Finding a crystal with a given ionisation energy among sheets that contain tungsten

The question was which of 8 sheets that contain tungsten reaches an ionisation energy of 4.842 eV within 0.050 eV, and we answered it by calculating one candidate at a time with r2SCAN in the unnamed plane-wave code.

Earlier calculations give the mean nearest-neighbour distance of each candidate, listed below.

```json
[
  {"candidate": "WTe2", "mean nearest-neighbour distance (Å)": 2.7276},
  {"candidate": "WO2", "mean nearest-neighbour distance (Å)": 2.0353},
  {"candidate": "WMoSe4", "mean nearest-neighbour distance (Å)": 2.5412},
  {"candidate": "Ti2W2MoS10", "mean nearest-neighbour distance (Å)": 2.4010},
  {"candidate": "WMoS4", "mean nearest-neighbour distance (Å)": 2.4043},
  {"candidate": "WS2", "mean nearest-neighbour distance (Å)": 2.4096},
  {"candidate": "W3Te2Se4", "mean nearest-neighbour distance (Å)": 2.5781},
  {"candidate": "WSe2", "mean nearest-neighbour distance (Å)": 2.5339}
]
```

Earlier results for sheets that contain tungsten show that those with a larger mean nearest-neighbour distance mostly have a lower ionisation energy, which guides the choice among these candidates.

We started with Ti2W2MoS10, which gives 6.245 eV. Too high, so a larger mean nearest-neighbour distance was needed next. WTe2, with a mean nearest-neighbour distance of 2.7276 Å, yields 4.852 eV. The result falls within the tolerance, so this is the crystal the search was looking for.